At which biaxial strain in its plane does the mean nearest-neighbour distance of NbBiSe2S2 (single layer) reach 2.521 Å, within 0.001 Å? I ran PET-MAD-S 1.6+D3(BJ) calculations in UPET to find out. For this check, the available settings are 0, +1.5, +3 and +4.5 %, so the answer has to come from one of those.

The first calculation, at 0 %, gives 2.509 Å. Stretching a crystal usually moves its atoms apart. Given that the value is too low, +3 % is the sensible next setting, and it gives 2.517 Å.

A straight line through the last two runs reaches the target at about +4.5 %. The nearest available setting is +4.5 %, which gives 2.522 Å. Good enough. The search ends here, after three runs in total.